A series of PBEsol calculations with the unnamed code was used to identify the thickness of a film with (10-10) faces at which the mean nearest-neighbour distance of AlCuO2 (P6_3/mmc) comes to 1.8336 Å, within 0.0009 Å. Calculations are available only at the following settings: 4.9, 7.4, 9.9 and 12.3 Å.

The search started at 7.4 Å with a result of 1.8442 Å. This is too high, and since the direction of change is not yet known, a second run was made at 9.9 Å. It gives 1.8482 Å.

Since the last step increased the deviation, we turned to the other side, at 4.9 Å, which gives 1.8339 Å. This lies within the tolerance of the target value, and the search therefore stops here.